The goal is an electron affinity of 1.2 eV, with a tolerance of 0.1 eV, among 10 films with (110) faces. We work through them one by one with rSCAN calculations in GPAW. The structures weren't relaxed again. They had been relaxed with PBEsol before. We can start from what earlier calculations tell us, namely the band gap of each candidate:

| candidate | crystal structure | film | band gap (eV) |
|---|---|---|---|
| ZnSnAs2(110) | I-42d | 8.3 Å | 0.6 |
| AlP(110) | zinc blende | 7.7 Å | 1.7 |
| GaP(110) | zinc blende | 11.6 Å | 1.4 |
| LiH(110) | rock salt | 4.2 Å | 3.0 |
| CdTe(110) | zinc blende | 11.4 Å | 1.7 |
| GeS2(110) | I-42d | 9.8 Å | 2.3 |
| SiGe(110) | zinc blende | 9.8 Å, H-capped | 1.3 |
| LiCl(110) | rock salt | 16.1 Å | 5.8 |
| GaCuSe2(110) | I-42d | 5.9 Å | 0.8 |
| Na2Te(110) | antifluorite | 10.2 Å | 2.6 |

We can lean on what is known for films with (110) faces. There, those with a larger band gap have mostly shown a smaller electron affinity, and this guides the choice. First we calculate GaCuSe2(110). The result is 4.8 eV. The result is above the target, so we pick a crystal with a larger band gap, namely LiCl(110) at 5.8 eV, and get 1.2 eV. This result falls within the tolerance, which makes this crystal the one being looked for.